Search over strain along [010] under uniaxial stress for a wanted transverse strain of HfTiN (Cmmm)

Sought: the strain along [010] under uniaxial stress at which HfTiN (Cmmm) has a transverse strain of -0.549 %, within 0.060 %. Calculations with PBE in the unnamed code. Calculations can be run at -2.4, -1.2, +1.2 and +2.4 % and at no other settings.

At +1.2 %: -0.270 %. The result is too high, and a crystal that is stretched in one direction usually shrinks across it. The search therefore continues with +2.4 %, giving -0.535 %. The search is complete after two runs, as this result lies within tolerance.